## Finding the strain along [110] under uniaxial stress at which FeBiSO2 (P4mm) reaches a target volume per atom

For FeBiSO2 (P4mm), which strain along [110] under uniaxial stress brings the volume per atom to 16.62 Å³, within 0.02 Å³? We calculate it with PBE, using the unnamed code. The settings we can actually compute are 0, +1.5, +3 and +4.5 %, and no others.

At 0 % the result is 16.50 Å³. The value so far is too low. Since stretching a crystal usually gives it more volume, the next setting to try is +1.5 %, and it gives 16.62 Å³. That meets the target: +1.5 %, with 16.62 Å³, after two runs.